### Locating a given band gap among crystals of space group Amm2 that contain oxygen

The aim was to find which of 11 crystals of space group Amm2 that contain oxygen had a band gap of 3.29 eV, within 0.20 eV. The band gap was calculated with r2SCAN in the unnamed plane-wave code for one candidate at a time. The table below gives the formation energy of every candidate, as known from previous calculations.

```
candidate      formation energy (eV/atom)
KScHf2O6                          -3.3552
KScTi2O6                          -3.1684
Sr2HfTiO6                         -3.5234
KScZr2O6                          -3.3052
GdY3Cu2O8                         -2.9420
HfTi2NbPb4O12                     -2.5032
Zr3TiO8                           -3.5609
BaCaSn2O6                         -2.4013
MgSiSnO5                          -2.3590
Ti5VO10                           -3.1593
CaHf2SnO6                         -3.0935
```

The choice of candidates was guided by earlier results for crystals of space group Amm2 that contain oxygen, in which the band gap was mostly smaller where the formation energy was higher.

1. For MgSiSnO5, the first candidate, the calculated band gap was 3.08 eV.
2. To raise the result, a candidate with a lower formation energy was selected, namely BaCaSn2O6 (-2.4013 eV/atom). It gave 1.96 eV.
3. Against the expected tendency, BaCaSn2O6 gave a value further from the target, so the formation energy could not account for everything. As the value fell short of the target, the next candidate was GdY3Cu2O8, whose formation energy was lower at -2.9420 eV/atom. The result was 0.31 eV.
4. The value for GdY3Cu2O8 departed from the target rather than approaching it, indicating that factors other than the formation energy were involved. Being too low, the result led to the choice of Zr3TiO8, a crystal with a lower formation energy of -3.5609 eV/atom, which yielded 3.17 eV.

This crystal matched the target of 3.29 eV, and the search ended after four runs.